### Screening crystals with the rock-salt structure for a chosen minimum direct gap

Goal: among 9 crystals with the rock-salt structure, find one whose minimum direct gap is 3.06 eV within 0.10 eV. Calculations use r2SCAN in VASP, one crystal at a time. The relaxed structures come from PBEsol. The table lists the known mean atomic mass of every candidate.

| candidate | mean atomic mass (u) |
|---|---|
| KCl | 37.3 |
| SrTe | 107.6 |
| BaTe | 132.5 |
| CaSe | 59.5 |
| KF | 29.0 |
| ZnO | 40.7 |
| NaBr | 51.4 |
| CaTe | 83.8 |
| MgS | 28.2 |

Among crystals with the rock-salt structure, mean atomic mass and minimum direct gap mostly move in opposite directions: a higher mean atomic mass tends to mean a smaller minimum direct gap. This guides our choice. The first candidate is SrTe. Its minimum direct gap comes out as 2.81 eV. Below target. CaTe has a lower mean atomic mass, 83.8 u, and gives 3.00 eV. This crystal is the one we were looking for.